# Finding the strain along [1-100] under uniaxial stress that gives HgCdSe2 (P3m1) a chosen volume per atom

For HgCdSe2 (P3m1), we search for the strain along [1-100] under uniaxial stress at which the volume per atom equals 30.463 Å³ within 0.020 Å³. All runs use PBE in VASP. The set of possible settings consists of -2.4, -1.2, 0, +1.2 and +2.4 % and nothing in between.

We start at -2.4 % and obtain 30.140 Å³.

The current result is too low. We use the fact that stretching a crystal usually gives it more volume and choose 0 % as the next setting. This run gives 30.365 Å³.

The linear estimate from the last two runs points to about +1.0 %. We run at +1.2 %, the closest available setting, and obtain 30.467 Å³.

With this run the target 30.463 Å³ is met within the tolerance. The search is complete after three runs.